Screening crystals of space group P-3m1 that contain silicon for a target minimum optical phonon frequency

This search covers 9 crystals of space group P-3m1 that contain silicon, and the aim is a minimum optical phonon frequency of 72.5 cm⁻¹ within 2.0 cm⁻¹. Candidates are calculated one by one with PBEsol in VASP.

The table below lists the volume per atom for each candidate, taken from earlier calculations.

| candidate | volume per atom (Å³) |
|---|---|
| Si3Ge | 20.6 |
| Pt3Si2 | 15.8 |
| Nb4Si2CN | 13.5 |
| Ni2RuSi6 | 13.6 |
| FeCo2Si6 | 12.6 |
| Si2Ge | 20.9 |
| Hf2TiSi3 | 17.6 |
| ZrSi2N3 | 9.3 |
| Ir3Si2 | 14.1 |

Among crystals of space group P-3m1 that contain silicon, a larger volume per atom has mostly gone with a lower minimum optical phonon frequency in earlier results. The choice of candidates follows this trend. For FeCo2Si6, the first candidate, the minimum optical phonon frequency comes out as 94.8 cm⁻¹. With the result too high, Pt3Si2 is chosen for its larger volume per atom of 15.8 Å³. It yields 71.4 cm⁻¹. Its value matches the target of 72.5 cm⁻¹ within the tolerance, so the search ends here.